# The strain along [0001] under uniaxial stress at which RbLuSe2 (R-3m) attains a given minimum direct gap

The question is at which strain along [0001] under uniaxial stress the minimum direct gap of RbLuSe2 (R-3m) reaches 2.05 eV, within 0.03 eV. Calculations with PBEsol in CP2K answer it. No settings other than -3, -1.5, 0, +1.5 and +3 % were accessible to the calculations.

Starting at −3 %, the result is 2.60 eV.

The value from the first run, made at an extreme setting, exceeds the target. With the search thus confined to one side, −1.5 % follows and gives 2.58 eV.

The target lies further on, and the run at +1.5 % yields 2.24 eV.

By a linear estimate from the last two runs, the target lies at about +3.2 %. The nearest setting, +3 %, yields 2.06 eV.

With this value inside the tolerance, no further runs are needed.